Using the unnamed code and r2SCAN, a series of runs was performed on NbAs (I4_1md) to locate the shear strain between [100] and [001] at which its maximum zone-centre phonon frequency without LO shift equals 275.69 cm⁻¹ within 0.40 cm⁻¹. Runs can be carried out at 0, +1.8, +3.6 and +5.4 % and at no other settings.

The value obtained at 0 %, the starting point, is 267.84 cm⁻¹.
With the first run at the outermost setting and its value too low, only settings on the opposite side are left to consider. The next run, at +3.6 %, gives 271.06 cm⁻¹.
Since the last change was in the correct direction but insufficient, +5.4 % is tried next and yields 275.90 cm⁻¹.
As this lies within the tolerance around the target value, 275.69 cm⁻¹, the search stops here after three runs.